# Screening crystals of space group Cmm2 that contain tungsten by mean nearest-neighbour distance

Which of 13 crystals of space group Cmm2 that contain tungsten attains a mean nearest-neighbour distance of 2.500 Å, within a tolerance of 0.030 Å? Candidates are calculated in turn, at the MACE-MPA-0 level in MACE. The mean atomic mass is already known for every candidate and is listed in the following table.

| candidate | mean atomic mass (u) |
|---|---|
| Fe3Co2Ni2W | 73 |
| TaWMo2 | 139 |
| ZrWGe2O8 | 46 |
| NbW2MoC4 | 76 |
| V2WO8 | 38 |
| Ta2ReW3 | 183 |
| WGe2SnO8 | 48 |
| WGe2PbO8 | 55 |
| Ta2W3Mo | 168 |
| Ta2NbW3 | 168 |
| MnW | 119 |
| HfWGe2O8 | 53 |
| FeCo2Ni2W3 | 105 |

The choice is guided by earlier results for crystals of space group Cmm2 that contain tungsten, in which the mean nearest-neighbour distance is mostly larger where the mean atomic mass is higher.

Starting with V2WO8, one obtains a mean nearest-neighbour distance of 1.784 Å.

The next candidate, MnW, has a higher mean atomic mass, namely 119 u, since the last result was too low. Its value is 2.518 Å.

The target of 2.500 Å is matched to within the tolerance, and the search among the crystals stops here.